Solving for pressure at a prescribed lattice parameter b of Si5Ge7 (Cm)

The pressure is sought at which the lattice parameter b of Si5Ge7 (Cm) comes to 3.9120 Å, within 0.0020 Å. The lattice parameter b is calculated with PBEsol in GPAW. Only the settings 0, 1, 2 and 3 GPa are available for calculation.

The first run is at 0 GPa and gives 3.9293 Å.

The value so far is too high. Since pressure usually shortens the lattice parameters, the next setting is 2 GPa, on the side this indicates. It gives 3.8980 Å.

A straight line through the last two runs reaches the target at about 1.1 GPa. The nearest available setting is 1 GPa, which gives 3.9133 Å.

The result lies within the tolerance around the target 3.9120 Å. The search stops after three runs.